Which of these 12 crystals of space group Fd-3m that contain oxygen has an elastic constant C12 of 175.01 GPa, within 4.00 GPa? I calculated the elastic constant C12 one candidate at a time with PBEsol in VASP. For each candidate, the formation energy from earlier calculations is as follows.

```
candidate  formation energy (eV/atom)
TiO2                            −3.05
V2Cd2O7                         −1.93
Nb2Cd2O7                        −2.19
AgPO3                           −1.30
Ta2Zn2O7                        −2.21
Al2Si2O7                        −2.75
Cd2Sb2O7                        −1.44
Ta2Cd2O7                        −2.31
Sc2Ti2O7                        −3.30
Ta2Hg2O7                        −2.02
CsAlO2                          −2.61
Ni3O4                           −0.89
```

For crystals of space group Fd-3m that contain oxygen, previous results show the elastic constant C12 is mostly higher where the formation energy is higher. We use this to pick the next candidate.

The first run is for Al2Si2O7: 104.50 GPa.

That's too low, so next is a crystal with a higher formation energy: Cd2Sb2O7, at −1.44 eV/atom. It gives 115.29 GPa.

The result is below the target, so the next candidate should have a higher formation energy. Ni3O4 has −0.89 eV/atom and comes out at 193.42 GPa.

The last two results, joined by a straight line, point to a formation energy of about −1.02 eV/atom. Among the candidates left, AgPO3 is nearest, with −1.30 eV/atom, and gives 177.03 GPa.

Done. AgPO3 comes out at 177.03 GPa, within range of 175.01 GPa. That took four runs.